Task: find the share of Sr replaced by Ba at which the band gap of SrSnO3 (Imma) reaches 1.9 eV, within 0.1 eV. Calculations with PBEsol in VASP 6.6.1 answer this. The available settings are 0, 25, 75 and 100 %, and nothing in between can be run.

At 75 %, the first result is 1.2 eV. The value falls short of the target. To find the direction, a second run is made at 25 %. Result: 1.6 eV.

That step moved toward the target, not far enough. A run at 0 % yields 1.9 eV. This lies within the tolerance. Done in three runs.